## Volume per atom of AlInP2 (R3m) as a function of biaxial strain in the (0001) plane

For AlInP2 (R3m), the biaxial strain in the (0001) plane is sought that gives a volume per atom of 21.8 Å³, with a tolerance of 0.1 Å³. All runs use TPSS in VASP 6.6.1. Calculations can be carried out at the following settings only: -4.5, -3, -1.5 and 0 %.

First setting: 0 %. Result: 23.3 Å³.
The current result is too high. It is known that stretching a crystal usually gives it more volume, so the search moves to -1.5 %, where the value is 22.8 Å³.
The last two runs, joined by a straight line, place the target at about -4.5 %. At -4.5 %, the nearest setting available, the result is 21.8 Å³.
This meets the target of 21.8 Å³ within the tolerance, and the search stops here.